# Biaxial strain in the (001) plane needed for a given volume per atom in TiVCo2 (Pmm2)

Target for TiVCo2 (Pmm2): volume per atom of 12.673 Å³, tolerance 0.020 Å³. The setting varied is biaxial strain in the (001) plane. Calculations use PBE in VASP. The available settings are -1.2, 0, +1.2 and +2.4 %, and no others can be run.

First run at 0 % gives 12.441 Å³. Current result: too low. Because stretching a crystal usually gives it more volume, +1.2 % is the setting to try next. The run gives 12.570 Å³.

Drawing a line through the last two results gives about +2.2 %. At +2.4 % the result is 12.681 Å³. That meets the target of 12.673 Å³ within tolerance. Search closed after three runs.